Protocol: the biaxial strain in the (001) plane needed for a target mean nearest-neighbour distance of Ni2Mo (Immm)

I want to find the biaxial strain in the (001) plane at which Ni2Mo (Immm) has a mean nearest-neighbour distance of 2.531 Å, within 0.002 Å. For this, I run PBE calculations in SIESTA. My calculations are restricted to the settings -1, 0, +1 and +2 %, so I cannot evaluate any value in between.

The first run, at 0 %, gives 2.545 Å.
With the value above the target and only one run done, I probe at −1 %. The result is 2.552 Å.
A straight line through the last two runs reaches the target at about +2.0 %. The nearest available setting is +2 %, which gives 2.516 Å.
I estimate the target at about +0.7 % with a straight line through the previous two runs. Running at +1 %, the nearest setting, I obtain 2.532 Å.
This is within the tolerance, so I stop here.